Finding a suitable Debye temperature among crystals that contain tantalum

The aim is to find, among 12 crystals that contain tantalum, a crystal with a Debye temperature of 555 K, allowing 10 K. Calculations with PBEsol in VASP are done for one candidate after another.

The following table gives the mean atomic mass, already available for all candidates.

```
candidate	structure	mean atomic mass (u)
KTaO3	cubic perovskite	53.61
Ta3NbP4	C2	94.96
TaB	rock salt	95.88
Ta3C2N	R32	96.81
Ta2NbVC4	Pmm2	69.22
Ta2Co	I4/mcm	140.28
TiTa2Mo3	P4/mmm	116.27
Hf2TiTaN4	I-4m2	80.23
TaAlMoC	P-6m2	78.97
TaMoN2	Pmm2	76.23
K2TaPO6	Fm-3m	38.61
Ba2ScTaO6	P4/mmm	59.66
```

For crystals that contain tantalum, earlier results indicate that the Debye temperature is mostly lower where the mean atomic mass is higher. This relation helps in choosing which candidate to try.

1. The search starts with TaB, whose Debye temperature is found to be 519 K.
2. Being below the target, this result leads us to Hf2TiTaN4, which has a lower mean atomic mass of 80.23 u. The calculation returns 559 K.

This crystal is therefore the one being looked for, and the search stops.